# Screening of crystals of space group I4/mmm by basal-plane lattice thermal conductivity at 300 K

Which of 9 crystals of space group I4/mmm has a basal-plane lattice thermal conductivity at 300 K of 4.5 W/(m K), within 0.6 W/(m K)? The basal-plane lattice thermal conductivity at 300 K is calculated with PBEsol in Quantum ESPRESSO 7.5, one candidate at a time.

Values of the transverse speed of sound for all candidates were available from earlier calculations and are collected below.

| candidate | transverse speed of sound (km/s) |
|---|---|
| Ba2ZnN2 | 2.1 |
| Na2HgO2 | 2.0 |
| Sr2HgN2 | 2.4 |
| Ca2ZnN2 | 3.6 |
| Mg2ZnO3 | 4.7 |
| K2MgF4 | 3.1 |
| Sc2InN3 | 4.7 |
| Sr2ZnN2 | 2.8 |
| Cs2HgO2 | 1.2 |

For crystals of space group I4/mmm, earlier results indicate that the basal-plane lattice thermal conductivity at 300 K is mostly higher where the transverse speed of sound is higher. The choice of candidates follows this.

For the first candidate, Cs2HgO2, the basal-plane lattice thermal conductivity at 300 K comes out as 0.9 W/(m K). This is too low, so a crystal with a higher transverse speed of sound is next: Na2HgO2, with a transverse speed of sound of 2.0 km/s. It gives 4.3 W/(m K). This result lies within the tolerance, so this crystal is the one looked for.